Task: among 9 films that contain gallium, identify one whose electron affinity is 4.32 eV to within 0.04 eV. The electron affinity is obtained with PBE calculations in ABINIT, one crystal at a time.

The candidates and their band gaps, as found in earlier calculations, are given in the table.

```
candidate	crystal structure	film	band gap (eV)
Al4GaP5(11-20)	R3m	7.8 Å	1.4
GaInN2(11-20)	P3m1	10.2 Å	0.7
Al5GaN6(10-10)	P31m	4.7 Å	1.9
Ga2SbP(11-20)	P3m1	6.2 Å	0.4
Al2Ga3As3P2(11-20)	R3m	6.0 Å	0.4
Ga3SbP2(010)	Imm2	12.2 Å	0.5
Al2Ga3P5(11-20)	R3m	3.9 Å	2.0
AlGaIn2N4(010)	Cm	5.0 Å	0.7
AlGa3AsP3(010)	Cm	9.8 Å	1.0
```

Earlier results for films that contain gallium show that those with a larger band gap mostly have a smaller electron affinity. This guides the choice. We begin with Al5GaN6(10-10), which gives 3.50 eV. Too low. We therefore take GaInN2(11-20), whose band gap is smaller (0.7 eV), and obtain 4.69 eV. From the last two results, a straight line places the target at about 1.1 eV in band gap. We take AlGa3AsP3(010) (1.0 eV) and obtain 4.33 eV. This is the crystal we were looking for, so the search ends here.